### Searching crystals of space group R3m that contain selenium for a target band gap

Among 11 crystals of space group R3m that contain selenium, the crystal with a band gap of 4.02 eV, within 0.09 eV, was searched for by calculating candidates individually with PBE0@PBE in GPAW 26.7.0. The structures were not relaxed in this step but had already been optimised with PBEsol. For each candidate the mean atomic mass is already available, and the values are listed below.

| candidate | mean atomic mass (u) |
|---|---|
| SnSeS | 76.58 |
| Zn2TeSe | 84.33 |
| ZnHgSeS | 94.25 |
| MgZnTeSe | 74.06 |
| Mg2SeS | 39.91 |
| ZnBeSe2 | 58.08 |
| Zn4CdSe5 | 76.88 |
| MgZn4Se5 | 68.07 |
| Cd8TeSe4S3 | 89.93 |
| CaZnTeSe | 78.01 |
| ZnBeTeSe | 70.24 |

In previous work on crystals of space group R3m that contain selenium, crystals with a higher mean atomic mass were found for the most part to have a smaller band gap. This observation informed the order in which candidates were examined.

1. We began with Zn4CdSe5, for which the band gap was calculated to be 2.59 eV.
2. The result lies below the target. The next candidate, Mg2SeS, has a lower mean atomic mass (39.91 u) and gave 4.37 eV.
3. With the result above the target, the search moved to MgZn4Se5, whose mean atomic mass is higher at 68.07 u, and obtained 3.24 eV.
4. To raise the value, a candidate with a lower mean atomic mass was selected. ZnBeSe2, with 58.08 u, gave 4.06 eV.

This crystal thus satisfies the target of 4.02 eV and concludes the search.